Tuning the volume per atom of VWC (Pmn2_1) by strain along [100] under uniaxial stress

At what strain along [100] under uniaxial stress does the volume per atom of VWC (Pmn2_1) come to 11.545 Å³, within 0.009 Å³? Calculations with PBEsol in SIESTA will settle this. The calculations are limited to a fixed set of settings, namely -1.6, -0.8, 0, +0.8 and +1.6 %, and no values in between are available.

At 0 %, the starting point, the result is 11.526 Å³. The value so far is too low. Since stretching a crystal usually gives it more volume, the next setting should lie on the side this indicates, and so we take +1.6 %, which gives 11.611 Å³.

The runs at 0 % and +1.6 % fall on either side of the target. So +0.8 % is next, and it yields 11.569 Å³. Between the neighbouring settings 0 % and +0.8 % the result passes the target of 11.545 Å³, yet neither run falls within the tolerance. The best we have is 0 %, which gives 11.526 Å³. If we interpolate linearly, the target corresponds to about +0.35 %.